**Search among point defects in crystals that contain sulfur for a set change in volume per atom**

This memo tracks a search over 16 point defects in crystals that contain sulfur. Target change in volume per atom: 3.432 %, within 0.100 %. Runs use PBE+D3(BJ) in the unnamed plane-wave code, one crystal at a time. From earlier calculations, the distance to the site's neighbours of every candidate is known. It is listed below.

| candidate | crystal structure | defect | mean distance to neighbours (Å) |
|---|---|---|---|
| MoS2 | P6_3/mmc | Br-doped, +0.75% biaxial strain in the (0001) plane, cell of 24 atoms | 2.6282 |
| Mo4TeSe4S3 | Cm | Sb-doped, cell of 24 atoms | 2.7603 |
| TiTaMo2S8 | Pmm2 | Cl-doped, cell of 48 atoms | 2.4890 |
| TaNbTe2S2 | P-6m2 | 12.5% Br | 2.6463 |
| HfS2 | CdI2 type | Bi-doped, cell of 27 atoms | 2.7409 |
| Zr3Se4S2 | P-3m1 | As-doped, cell of 36 atoms | 2.6560 |
| WMo3S8 | Pmm2 | P-doped, cell of 24 atoms | 2.4158 |
| TaSnSe2S2 | Pm | Cl-doped, cell of 24 atoms | 2.7696 |
| WMoSe3S | P3m1 | 25% Bi | 2.8409 |
| SnS2 | CdI2 type | Cl-doped, +1.6% biaxial strain in the (0001) plane, cell of 27 atoms | 2.7786 |
| Hf2Sn2Se3S5 | Cm | As-doped, cell of 24 atoms | 2.6685 |
| Ta2Mo2Te3S5 | Cm | P-doped, cell of 24 atoms | 2.4512 |
| ZrSn2SeS5 | P3m1 | 2.86% As | 2.6765 |
| Sn3Se2S4 | P-3m1 | As-doped, cell of 36 atoms | 2.7140 |
| WMoS4 | P-3m1 | P-doped, cell of 48 atoms | 2.4150 |
| Mo4Te3S5 | P3m1 | P-doped, cell of 48 atoms | 2.4367 |

In earlier results for point defects in crystals that contain sulfur, distance to the site's neighbours and change in volume per atom mostly rise together. A larger distance to the site's neighbours points to a larger change in volume per atom. The next candidate is picked on that basis.

Run 1 is Sb-doped Mo4TeSe4S3. The change in volume per atom comes out at 0.975 %. Too low. We choose Cl-doped SnS2, with a larger distance to the site's neighbours of 2.7786 Å. It gives 1.152 %. The value falls short. A crystal with a larger distance to the site's neighbours should help. WMoSe3S with 25% Bi, at 2.8409 Å, gives 3.453 %. This is the crystal in question, and the search is done.